## Searching crystals that contain hafnium for a target maximum zone-centre phonon frequency without LO shift

To identify which of 12 crystals that contain hafnium has a maximum zone-centre phonon frequency without LO shift of 342.14 cm⁻¹ within 20.00 cm⁻¹, we calculate the candidates one at a time with WC in SIESTA.

For every candidate, the mean atomic mass is already known and appears in the following table.

```
candidate          structure  mean atomic mass (u)
HfAu2                 I4/mmm                190.81
Zr2HfTiSe8             P-42m                 86.71
SrHfO3      cubic perovskite                 62.82
CsKHfF6                 P3m1                 51.61
HfGeO4                 I-4m2                 52.52
Sr2HfSnO6               I4/m                 56.84
ScHfSi              P6_3/mmc                 83.84
MgHfSi              P6_3/mmc                 76.96
HfMoN2                 P-6m2                 75.61
CsHfTlF6                P3m1                 69.97
Hf2SiGeO8                I-4                 48.81
BaSrHf2O6              Fm-3m                 67.79
```

The choice follows a trend from earlier results for crystals that contain hafnium: those with a higher mean atomic mass mostly show a lower maximum zone-centre phonon frequency without LO shift. The search begins with CsKHfF6, which yields 589.98 cm⁻¹. To bring the value down, we select Zr2HfTiSe8, whose mean atomic mass of 86.71 u is higher, and obtain 261.47 cm⁻¹. A linear estimate from the last two points suggests a mean atomic mass near 78.09 u. The closest remaining candidate is MgHfSi, at 76.96 u, giving 393.56 cm⁻¹. The straight line through the last two results meets the target at a mean atomic mass of about 80.76 u, so ScHfSi, with 83.84 u, comes next. It gives 339.77 cm⁻¹. This crystal is the one sought, and the search ends.